**Control of maximum zone-centre phonon frequency without LO shift in WSiGe (I4mm) by pressure**

In this example, runs with r2SCAN in the unnamed code are made at different settings of pressure until the maximum zone-centre phonon frequency without LO shift of WSiGe (I4mm) lies within 1 cm⁻¹ of 382 cm⁻¹. The admissible settings are 0, 3, 6 and 12 GPa, and no values between them are computed.

At 0 GPa, the starting point, the result is 374 cm⁻¹. Since the first run sat at the end of the available range and fell short of the target, the remaining candidates all lie on one side. 6 GPa is taken next and yields 389 cm⁻¹.

A straight line through the last two runs reaches the target at about 3.2 GPa. The nearest available setting is 3 GPa, which gives 382 cm⁻¹. Since this value is within the tolerance, no further run is needed. In total, the search took three runs.